At which biaxial strain in the (0001) plane does the strain normal to the plane of Li2ZrF6 (P-31m) come to 0.665 %, within 0.080 %? I answered this with calculations using SCAN in GPAW 26.7.0. Only -1, -0.5, +0.5 and +1 % can be used as settings.

Starting at -0.5 %, I obtain 0.409 %.

At this point the result was too low. It is known that a crystal that is stretched in a plane usually gets thinner across it, so the next run used -1 % and gave 0.827 %. No available setting meets the tolerance. The target of 0.665 % lies between the results for -1 % and -0.5 %, which are neighbouring settings, but neither is close enough. The closer of the two is -1 %, with 0.827 %. A straight line between the two results reaches the target at about -0.81 %.